### Crystals that contain silicon screened for a target effective electron mass

Which of 11 crystals that contain silicon has an effective electron mass of 0.58 mₑ, within 0.02 mₑ? The effective electron mass is calculated with MS2 in VASP, one candidate at a time. Prior to these calculations, all structures had been relaxed with PBE. From earlier calculations, the band gap is available for every candidate. These values are tabulated below.

```
candidate	band gap (eV)
SiGeO4 (P2_1)	4.36
MgSiN2 (Pna2_1)	4.29
SiO2 (Fd-3m)	5.76
ZnHgSiS4 (I-4)	2.04
SiGe2SnO8 (P-1)	1.81
Si2GeN4 (Pm)	3.71
ZnHgSiSe4 (I-4)	1.51
Si4SnC5 (Imm2)	1.07
ZnHgSiTe4 (I-4)	1.30
Mg4SiGeO8 (P3m1)	4.13
SiGeO4 (F-43m)	4.21
```

Earlier results for crystals that contain silicon show that those with a larger band gap mostly have a larger effective electron mass. This trend, which holds for crystals that contain silicon, was used to guide the choice.

The search begins with ZnHgSiS4, which gives 0.25 mₑ.

Since the result is too low, SiO2 follows, its band gap being larger at 5.76 eV. It gives 0.58 mₑ.

This result meets the target of 0.58 mₑ, so the crystal sought has been found, after two runs.